**Setting the in-plane stress of LiAlO2 (R-3m) by biaxial strain in the (0001) plane**

Calculations with PBEsol in the unnamed code determine at which biaxial strain in the (0001) plane the in-plane stress of LiAlO2 (R-3m) reaches 6.00 GPa, to within 1.00 GPa. Calculations are available only at -2.4, -1.2, +1.2 and +2.4 %.

Run one, at +2.4 %: 10.71 GPa.

It is known that more stretching needs more tensile stress. The value so far is too high, so the search continues with −1.2 %, which yields −6.23 GPa.

Drawing a straight line through the last two points puts the target near +1.4 %. At +1.2 %, the nearest available setting, the value is 5.63 GPa.

The value falls within the tolerance, and no further runs are needed.

The complete list of runs, in the sequence they were carried out, is given here.

| strain (%) | in-plane stress (GPa) |
|---|---|
| 2.4 | 10.71 |
| −1.2 | −6.23 |
| 1.2 | 5.63 |